Question: at which share of Zn replaced by Cd does the lattice parameter a of MgZn3O4 (Pm) come to 5.963 Å, within 0.030 Å? I answer it with r2SCAN calculations in VASP 6.6.1. Runs are possible at 0, 16.7, 50, 83.3 and 100 % only.

First run, at 100 %: 6.087 Å. I started at one end of the available settings and the value was too high. Every remaining setting lies on one side. With 50 % the value is 5.855 Å.

From a straight line through the last two runs: about 73 %. Next run at 83.3 %, the closest I can use. Result: 6.026 Å. There is no setting to report. The target sits between the results for the adjacent settings 50 % and 83.3 %, and neither is close enough. Of the two, 83.3 % is closer (6.026 Å). On a straight line between them, 5.963 Å corresponds to about 71 %.